**Tuning AlGa5N6 (R3) to a set minimum direct gap through the strain along [0001] under uniaxial stress**

Search for AlGa5N6 (R3): at what strain along [0001] under uniaxial stress is the minimum direct gap equal to 2.173 eV, within 0.006 eV? Each run is a PBEsol calculation in Quantum ESPRESSO 7.5. Runs are available only at -1, -0.5, 0, +0.5 and +1 %.

The search starts at 0 %. The result is 2.266 eV.

That is too high. One run does not show which way to go. A second run is made at −0.5 %. It gives 2.297 eV.

By a straight line through the last two results, the target lies near +1.50 %. So the next run is at +1 %. It gives 2.177 eV.

The run at +1 % gives 2.177 eV, which meets the target. Total: three runs.